Which of 12 films that contain selenium has a surface energy of 0.92 J/m², within 0.02 J/m²? Candidates are calculated one by one, using Stillinger-Weber in LAMMPS. Earlier calculations give the following values of mean nearest-neighbour distance for the candidates.

```
candidate         crystal structure    film  mean nearest-neighbour distance (Å)
HgSe(10-10)                wurtzite  15.1 Å                                 2.63
ZnHg2SeS2(11-20)               P3m1   8.3 Å                                 2.47
Hg2TeSe(11-20)                  R3m  11.2 Å                                 2.68
ZnCd4Se3S2(100)                Imm2   8.3 Å                                 2.50
Zn2TeSe(11-20)                  R3m   8.3 Å                                 2.51
CdHgSeS(11-20)                  R3m   8.5 Å                                 2.55
Cd4TeSeS2(010)                   Cm  10.7 Å                                 2.58
ZnCd2Se3(100)                 I-4m2   8.5 Å                                 2.54
ZnHgSe2(100)                 Pna2_1  14.3 Å                                 2.50
Zn6Se5S(010)                     Cm  12.1 Å                                 2.41
ZnCd2SeS2(010)                 Imm2   8.3 Å                                 2.47
Zn3Te2Se(11-20)                P3m1   8.4 Å                                 2.55
```

The selection draws on earlier results for films that contain selenium, in which a larger mean nearest-neighbour distance has mostly been accompanied by a lower surface energy.

1. The first candidate is Zn3Te2Se(11-20), with a surface energy of 0.75 J/m².
2. Next comes ZnCd2SeS2(010), chosen for its smaller mean nearest-neighbour distance of 2.47 Å because the last result was too low, and it yields 0.93 J/m².

That identifies the crystal sought. The search is complete after two runs.